**Worked example: choosing from crystals of space group I-42d by effective electron mass**

We are given 13 crystals of space group I-42d and wish to find one whose effective electron mass lies within 0.010 mₑ of 0.106 mₑ. The effective electron mass is computed for a single candidate at a time, with PBEsol in Quantum ESPRESSO. Earlier calculations have provided the minimum direct gap for every candidate. These are collected in the following table.

```
candidate	minimum direct gap (eV)
AgBO2	1.59
MgSiN2	3.59
B2CS	1.18
LiGaSe2	2.11
Al2GeSe	1.30
KGaSe2	1.73
NaGaSe2	1.73
MgTiN2	2.71
B2PN	2.21
SiSe2	2.33
GeO2	4.04
AlCuTe2	1.12
CuBS2	1.62
```

Among crystals of space group I-42d, a larger minimum direct gap has mostly gone with a larger effective electron mass in earlier results, and this guides which candidate to try. We begin with CuBS2, and its effective electron mass is found to be 0.443 mₑ. The result is above the target. The next candidate should have a smaller minimum direct gap, and B2CS, at 1.18 eV, gives 0.356 mₑ. Too high, so a smaller minimum direct gap is wanted. We take AlCuTe2 (1.12 eV), which yields 0.101 mₑ. This crystal is therefore the one we wanted, found after three runs.